LDA calculations in Quantum ESPRESSO, one candidate at a time, are used to find which of 12 crystals that contain zirconium has a maximum zone-centre phonon frequency without LO shift of 732 cm⁻¹ to within 30 cm⁻¹. The candidates and their volumes per atom, as found in earlier calculations, are as follows.

\begin{tabular}{lr}
\hline
candidate & volume per atom (Å³) \\
\hline
ZrPdGe (half-Heusler) & 18.414 \\
ZrNbO4 (P-4m2) & 10.395 \\
BaZrO3 (cubic perovskite) & 14.331 \\
ZrGe2SnO6 (P4/mmm) & 12.943 \\
ZrO2 (P2\_1/c) & 11.323 \\
ZrHfSe4 (P-3m1) & 23.402 \\
ZrMoN2 (P-6m2) & 10.503 \\
ZrTe2 (CdI2 type) & 27.674 \\
Zr2N2O (I4/mmm) & 17.216 \\
Ba2ZrSnO6 (P4/mmm) & 13.956 \\
ZrBN2Cl (I-4m2) & 13.223 \\
ZrAl3 (Cu3Au type) & 16.451 \\
\hline
\end{tabular}

In earlier results for crystals that contain zirconium, volume per atom and maximum zone-centre phonon frequency without LO shift mostly move in opposite directions: a larger volume per atom goes with a lower maximum zone-centre phonon frequency without LO shift. The next candidate is chosen on that basis.

The search starts at BaZrO3, which gives a maximum zone-centre phonon frequency without LO shift of 524 cm⁻¹.

To bring the value up, ZrO2 is chosen for its smaller volume per atom (11.323 Å³). Result: 753 cm⁻¹.

This crystal meets the target within the tolerance. The search stops here.